Target: a mean nearest-neighbour distance of 2.973 Å for RbCl (rock salt), within 0.020 Å, reached by adjusting the share of Cl replaced by F. Each run is a PBEsol calculation in VASP. Runs are restricted to the settings 0, 25, 50, 75 and 100 %.

First, 50 % is tried, giving 3.100 Å. The result exceeds the target. To learn the direction, a second run is made at 75 %. It gives 2.976 Å. With this, the target of 2.973 Å is matched within the tolerance. The search ends here.